Which of 11 crystals with the zinc-blende structure has a lattice parameter a of 5.463 Å, within 0.070 Å? The lattice parameter a is calculated with r2SCAN in VASP for one candidate at a time. The following table gives the known mean atomic mass of every candidate.

```
candidate  mean atomic mass (u)
TiSi                         38
GaIn                         92
ZrH                          46
LiCl                         21
BiTe                        168
SnO                          67
BeTe                         68
HgTe                        164
CuO                          40
NaF                          21
InSb                        118
```

Within crystals with the zinc-blende structure, earlier results link a higher mean atomic mass to a larger lattice parameter a in most cases. The candidates are chosen accordingly.

For GaIn, the first candidate, the calculation gives 6.233 Å.

Too high a value calls for a lower mean atomic mass, so ZrH (46 u) follows. It gives 4.755 Å.

The last two results, joined by a straight line, point to a mean atomic mass of about 68 u. BeTe, with 68 u, is the closest remaining candidate and gives 5.666 Å.

A linear estimate from the last two results puts the target near a mean atomic mass of 63 u. The nearest remaining candidate is SnO (67 u), which yields 5.423 Å.

This is the crystal that was looked for, and the search ends.